Matching a target work function within films with (001) faces

Using BLYP in SIESTA, we calculate the work function of 8 films with (001) faces one by one until one comes within 0.03 eV of 4.65 eV. For each candidate, the mean nearest-neighbour distance is already known from earlier calculations:

```
candidate                          film  mean nearest-neighbour distance (Å)
Ti2Ru3O10(001)   8 Å, Ti at the surface                                1.877
Ir2Ru3O10(001)   8 Å, Ir at the surface                                1.916
NiCu3Ag(001)    11 Å, Ag at the surface                                2.526
Nb2Ru3O10(001)   8 Å, Nb at the surface                                1.900
FeNiCu3(001)    11 Å, Fe at the surface                                2.480
NiCu4(001)      11 Å, Cu at the surface                                2.510
AlNiCu3(001)    11 Å, Al at the surface                                2.537
RuO2(001)        8 Å, Ru at the surface                                1.904
```

For films with (001) faces, earlier results suggest that the mean nearest-neighbour distance and the work function tend to move in opposite directions: a larger mean nearest-neighbour distance mostly means a smaller work function. That guides which candidate to try.

Starting with NiCu3Ag(001), we get 3.77 eV.

Too low, so the next candidate should have a smaller mean nearest-neighbour distance. We take Ir2Ru3O10(001) (1.916 Å) and get 4.35 eV.

To bring the value up, we choose a crystal with a smaller mean nearest-neighbour distance, namely Ti2Ru3O10(001) (1.877 Å). The result is 4.64 eV.

So this crystal matches within the tolerance, and the search stops here.